## MgGeN2 (P3m1): biaxial strain in the (0001) plane required for a target minimum direct gap

Calculations with MS2 in VASP serve to find the biaxial strain in the (0001) plane at which the minimum direct gap of MgGeN2 (P3m1) equals 0.405 eV within 0.010 eV. Runs could be performed at -2.25, -1.5, -0.75 and 0 % and at no other settings.

The initial run at 0 % yields 0.328 eV. The first run, at the extreme end of the available settings, gives a value below the target, so only the settings on one side remain. The next is -1.5 %, which gives 0.484 eV. A linear estimate from the last two runs puts the target near -0.74 %. The closest setting available is -0.75 %, which gives 0.408 eV. The search thus ends after three runs, the target of 0.405 eV being met within the tolerance.